## The mean nearest-neighbour distance across crystals that contain titanium and the search for a target value

The task is to find, among 12 crystals that contain titanium, a crystal whose mean nearest-neighbour distance is 2.5698 Å within 0.0300 Å. The calculations use r2SCAN in the unnamed plane-wave code. They are done one candidate at a time.

The candidates and their known mean atomic mass:

```
candidate,structure,mean atomic mass (u)
TiAl2Ni,P4/mmm,40
Ti3IrSi4,Pm,56
TiTaMo,P3m1,108
TiSe2,rutile,69
BaNaTi2O6,P4/mmm,35
TiTa3C4,P4/mmm,80
TiGa3,Cu3Au type,64
Ti2PdPtGe2,P-4m2,90
TiCrCN,R3m,31
ZrTiPb2O6,P4mm,65
TiTa3,Cmmm,148
TiCo2RuSi8,Pmm2,41
```

The trend holds within crystals that contain titanium. Earlier results link a higher mean atomic mass to a larger mean nearest-neighbour distance in most cases. So the mean atomic mass guides the choice.

1. The search begins with TiTa3C4, which gives 2.1826 Å.
2. We are below the target. We pick a crystal with a higher mean atomic mass. That is TiTaMo, with 108 u, and it gives 2.7264 Å.
3. Linear estimate from the last two results: mean atomic mass about 100 u. Closest remaining candidate Ti2PdPtGe2 (90 u) gives 2.5645 Å.

This crystal is the one sought. The search took three runs.